For Sc2AlP3 (P-6m2), find the pressure at which the lattice parameter c comes to 9.2383 Å within 0.0100 Å. Each run is a calculation with PBEsol in GPAW. Runs can be done only at 0, 2.5, 5 and 10 GPa.

Starting at 2.5 GPa, the result is 9.2086 Å.

The value so far is too low. Since pressure usually shortens the lattice parameters, the next setting is 0 GPa, which gives 9.2713 Å. Conclusion: no setting meets the target. 0 GPa and 2.5 GPa are neighbours, and the target of 9.2383 Å falls between their results without either coming within the tolerance. Closest is 2.5 GPa at 9.2086 Å, and linear interpolation puts the target near 1.3 GPa.